**Which of the crystals that contain cadmium has the volume per atom I need**

Which of these 14 crystals that contain cadmium has a volume per atom of 14.78 Å³, within 0.80 Å³? I calculated the volume per atom with vdW-DF-C09 in SIESTA, one candidate at a time. The table below lists the mean atomic mass of each candidate, which was already known.

| candidate | structure | mean atomic mass (u) |
|---|---|---|
| CdCl2 | CdI2 type | 61.10 |
| CdSe | rock salt | 95.69 |
| Cd5Te4S | I4/mmm | 110.45 |
| CdTe | zinc blende | 120.00 |
| Cd4HgS5 | Cm | 81.05 |
| HfCdMoO6 | P312 | 53.65 |
| CaZn2CdO4 | Amm2 | 43.41 |
| Cd4HgSe5 | Cm | 104.51 |
| CdGeAs2 | I-42d | 83.72 |
| Cd2SO | P4/mmm | 68.22 |
| Cd4SnS5 | R-3m | 72.86 |
| Cd3Sn5S8 | Fmm2 | 74.20 |
| CsKCdSe2 | P-4m2 | 88.47 |
| Cd3Sn5O8 | Fmm2 | 66.17 |

The choice follows a trend seen earlier among crystals that contain cadmium, where a higher mean atomic mass mostly goes with a larger volume per atom.

For CdCl2, the first one I calculated, the volume per atom is 23.98 Å³.

To bring the value down I chose CaZn2CdO4, with a lower mean atomic mass (43.41 u). It gives 14.60 Å³.

This crystal is the match, and the search is finished after two runs.